## Finding the strain along [110] under uniaxial stress that gives ZnS (zinc blende) a target volume per atom

The aim was a volume per atom of 20.17 Å³ for ZnS (zinc blende), to within 0.01 Å³, by adjusting the strain along [110] under uniaxial stress. The calculations used SevenNet-l3i5 in SevenNet 0.13.0. Runs are possible at -2.4, -1.6, -0.8 and 0 % and at no other settings.

At 0 %, the calculation gives 20.24 Å³. At this point the result is too high. It is known that stretching a crystal usually gives it more volume, so the search moves to -0.8 %. This gives 20.17 Å³. The result is within the tolerance, which ends the search after two runs.